Among 12 crystals that contain boron, one with a formation energy of −0.4606 eV/atom, within 0.0400 eV/atom, is sought. The formation energy is calculated for one candidate at a time at the PBEsol level with CP2K. The following table lists the candidates together with their volume per atom, taken from earlier calculations.

| candidate | structure | volume per atom (Å³) |
|---|---|---|
| Al2In4B2Sb3As5 | P1 | 25.5 |
| YB2 | P6/mmm | 11.9 |
| B3SbP2 | Cmc2_1 | 13.7 |
| B2SbAs | P-4m2 | 16.0 |
| NbBO4 | I4_1/amd | 8.9 |
| WMoSiB | P3m1 | 12.9 |
| AlPd6BBi | P-6 | 15.0 |
| SrB6 | Pm-3m | 10.5 |
| PbB2C2 | I4/mcm | 12.5 |
| YB2C2 | P4/mbm | 10.0 |
| LuNi2B2C | I4/mmm | 10.3 |
| Ga2B3PN4 | Imm2 | 9.2 |

Earlier results for crystals that contain boron show that a larger volume per atom mostly goes with a higher formation energy, and this trend is used to guide the choice of candidates. The first candidate, LuNi2B2C, yields a formation energy of −0.5522 eV/atom. Since this result is too low, a crystal with a larger volume per atom is selected next: SrB6, with 10.5 Å³, which gives −0.4319 eV/atom. The target of −0.4606 eV/atom is thus met by this crystal, and no further candidates were examined.